## Finding the biaxial strain in the (100) plane that gives ZrHf2TiSe8 (P2) a chosen strain normal to the plane

The aim is to find the biaxial strain in the (100) plane at which the strain normal to the plane of ZrHf2TiSe8 (P2) reaches -0.80 %, within 0.08 %. Calculations with r2SCAN+D3(BJ) in VASP answer this. The calculations are available only at the following settings: -1.6, -0.8, +0.8 and +1.6 %.

The first run, at -0.8 %, gives 0.37 %. The value obtained so far was too high. It is known that a crystal that is stretched in a plane usually gets thinner across it. The next run therefore used +1.6 %, on the side this points to. It gave -0.76 %. At +1.6 %, the value -0.76 % lies within the tolerance. The search ends after two runs.